Target: a mean nearest-neighbour distance of 2.689 Å for AgW3 (P2/m), to within 0.005 Å, by varying the biaxial strain in the (010) plane. Calculations were done with PBE in VASP 6.6.1. Only 0, +1, +2 and +3 % can be used as settings for the runs.

A first calculation at 0 % yields 2.681 Å. The current value is too low. As stretching a crystal usually moves its atoms apart, +2 % is the sensible next step, and it gives 2.717 Å.

Since 0 % and +2 % bracket the target, the next run is at +1 %, which gives 2.704 Å. The search ends without a match. The results for 0 % and +1 %, which are neighbours, bracket 2.689 Å, yet both fall outside the tolerance. 0 % comes closest with 2.681 Å. Linear interpolation puts the target at about +0.3 %.

The table below summarises each run in turn, in the order carried out.

```
strain (%),mean nearest-neighbour distance (Å)
0,2.681
2,2.717
1,2.704
```